The target is a volume per atom of 11.54 Å³ for Ta3VO10 (Pm), with a tolerance of 0.02 Å³. The setting varied is pressure. Each run is a MACE-MPA-0+D3(BJ) calculation in MACE 0.3.16. The settings that can be computed are 0, 2, 4, 6 and 8 GPa.

Starting at 4 GPa gives a value of 11.76 Å³. The last result was too high. The choice of the next setting follows from the fact that pressure lowers the volume per atom. That setting is 8 GPa. It yields 11.53 Å³. This lies close enough to the target of 11.54 Å³. The search stops after two runs. Interpolation between the runs puts an exact value of 11.54 Å³ at about 7.83 GPa.